Among 15 lead-doped crystals, one with a substitution energy of 1.1 eV is sought. The tolerance is 0.2 eV. Calculations use PBE in VASP 6.6.1 and cover one candidate per run. The following table gives the distance to the site's neighbours of the candidates. These values come from earlier calculations.

| candidate | crystal structure | defect | mean distance to neighbours (Å) |
|---|---|---|---|
| AlAgTe2 | R3m | Pb-doped, cell of 28 atoms | 3.16 |
| Al3GaO6 | R-3 | Pb-doped, cell of 40 atoms | 2.27 |
| GaInCu2O4 | P-3m1 | Pb-doped, cell of 32 atoms | 2.34 |
| Ga6AsN5 | P31m | Pb-doped, cell of 36 atoms | 2.34 |
| GaP | zinc blende | Pb-doped, cell of 32 atoms | 2.68 |
| AlGa2As3 | P3m1 | Pb-doped, cell of 24 atoms | 2.75 |
| ScAl2InN4 | I-4 | Pb-doped, cell of 32 atoms | 2.32 |
| AlGa2InO6 | R3 | Pb-doped, cell of 40 atoms | 2.34 |
| Cu3BiS3 | P2_12_12_1 | Pb-doped, cell of 28 atoms | 2.78 |
| K2NaInP2 | C2/c | Pb-doped, cell of 24 atoms | 2.80 |
| Ni2CuSn | Amm2 | Pb-doped, cell of 32 atoms | 2.73 |
| GaN | zinc blende | Pb-doped, cell of 32 atoms | 2.25 |
| ScAl3N4 | Pmm2 | Pb-doped, cell of 32 atoms | 2.28 |
| Ga6AsP5 | R3 | Pb-doped, cell of 24 atoms | 2.70 |
| Sc2AlN3 | Immm | Pb-doped, cell of 30 atoms | 2.38 |

The choice of candidates relies on earlier results for lead-doped crystals. There, the substitution energy mostly falls as the distance to the site's neighbours rises. Those with a larger distance to the site's neighbours mostly have a lower substitution energy. Pb-doped Cu3BiS3 is calculated first. It gives -0.3 eV. Since the value is too low, Pb-doped GaP follows. Its distance to the site's neighbours of 2.68 Å is smaller. The calculation gives 2.3 eV. Linear estimate: distance to the site's neighbours of about 2.73 Å. Nearest remaining candidate: Pb-doped Ni2CuSn, at 2.73 Å. Result: 1.2 eV. The tolerance is met. This crystal is the result of the search.